We look for an ionisation energy of 5.32 eV, within 0.04 eV, among 9 sheets that contain molybdenum, calculating one candidate at a time with rVV10 in the unnamed code.

Earlier calculations give the band gap of each candidate:

| candidate | form | band gap (eV) |
|---|---|---|
| MoTe2 | 3 layers | 0.809 |
| W2MoS6 | single layer | 1.692 |
| WMoTe2S2 | 2 layers | 0.848 |
| WMoTe4 | single layer | 1.023 |
| ZnMoO4 | single layer | 2.892 |
| Mo5Te2Se8 | single layer | 1.307 |
| MoSeS | single layer | 1.504 |
| MoSe2 | single layer | 1.397 |
| MoTe4Br | 2 layers | 0.857 |

Earlier results for sheets that contain molybdenum show that those with a larger band gap mostly have a higher ionisation energy. We use this to guide the choice.

1. Starting with MoTe4Br, we get an ionisation energy of 5.12 eV.
2. This lies below the target. A crystal with a larger band gap comes next, namely Mo5Te2Se8 (1.307 eV), and the result is 5.31 eV.

That is close enough to the target of 5.32 eV, so this crystal is the answer.